## Share of Se replaced by S as a control on the band gap of MgSe (zinc blende)

I now ask what share of Se replaced by S brings the band gap of MgSe (zinc blende) to 3.74 eV, allowing a tolerance of 0.04 eV. To find out, I carried out a series of HSE06 calculations in VASP 6.6.1. Calculations are available only at the following settings: 0, 25, 50 and 100 %.

The run at 100 %, with which I began, gives 4.54 eV. I began at one end of the range of settings, and the result there was too high. All remaining candidates lie on the opposite side, so the second run uses 50 %. It gives 3.84 eV. That step was in the right direction but too short. The next run, further on at 25 %, gives 3.73 eV. That is close enough to 3.74 eV, and the search is complete. By interpolation, the setting that gives exactly 3.74 eV lies near 27.3 %.